## Finding the pressure that gives TiAl2CoNi2 (Amm2) the wanted density

At which pressure does the density of TiAl2CoNi2 (Amm2) come to 6.509 g/cm³, within 0.020 g/cm³? We answer this with calculations using PET-OMat-S in UPET 0.3.1. The settings available for the runs were 0, 4, 8 and 12 GPa, and no others.

The first run, at 0 GPa, gives 6.092 g/cm³. The value so far is too low. Since pressure raises the density, the next setting should lie on the side that corrects this, so we try 4 GPa, which gives 6.245 g/cm³. Going by a straight line through the last two runs, the target lies at about 10.9 GPa. So the next run is at 12 GPa, the nearest possible setting, which gives 6.516 g/cm³. That is close enough to the target of 6.509 g/cm³, and the search stops after three runs.

The table below lists all the runs described above, in the order in which they were made.

| pressure (GPa) | density (g/cm³) |
|---|---|
| 0 | 6.092 |
| 4 | 6.245 |
| 12 | 6.516 |